## Dependence of the lattice parameter c of GaCuSeS (Cc) on pressure

Question: at which pressure does the lattice parameter c of GaCuSeS (Cc) reach 6.44 Å, within 0.01 Å? The answer is obtained from PBEsol calculations in GPAW. Calculations are available only at 0, 2, 4 and 8 GPa.

An initial calculation at 4 GPa gives 6.52 Å.

It is known that pressure usually shortens the lattice parameters. As the value so far is too high, the search continued with 8 GPa. The result was 6.44 Å. The deviation from the target 6.44 Å is within the tolerance, so the search stops here.